# Target longitudinal speed of sound: candidates among crystals of two elements

Using SevenNet with SevenNet-l3i5, we calculate the longitudinal speed of sound of 9 crystals of two elements one by one until one comes to 5.522 km/s, within 0.080 km/s.

Earlier calculations already provide the volume per atom for every candidate, listed here.

```json
[
  {"candidate": "LaN", "structure": "rock salt", "volume per atom (Å³)": 18.686},
  {"candidate": "Pt3Pb", "structure": "Cu3Au type", "volume per atom (Å³)": 17.671},
  {"candidate": "InN", "structure": "wurtzite", "volume per atom (Å³)": 16.113},
  {"candidate": "ScAg", "structure": "CsCl type", "volume per atom (Å³)": 20.384},
  {"candidate": "ZnF2", "structure": "rutile", "volume per atom (Å³)": 12.228},
  {"candidate": "Pd3Pt", "structure": "Cu3Au type", "volume per atom (Å³)": 15.464},
  {"candidate": "NbZn3", "structure": "Cu3Au type", "volume per atom (Å³)": 15.389},
  {"candidate": "NbC", "structure": "rock salt", "volume per atom (Å³)": 11.432},
  {"candidate": "MgAu", "structure": "CsCl type", "volume per atom (Å³)": 18.106}
]
```

Earlier results for crystals of two elements show that those with a larger volume per atom mostly have a lower longitudinal speed of sound. This guides the choice of candidates.

The calculation for MgAu, the first candidate, yields a longitudinal speed of sound of 3.090 km/s. The value is short of the target, so we pick NbZn3, whose volume per atom is smaller at 15.389 Å³. The calculation gives 4.867 km/s. The result falls short of the target. We move to a smaller volume per atom and take ZnF2 (12.228 Å³), which yields 5.486 km/s. This is within the tolerance, so this crystal is the one sought.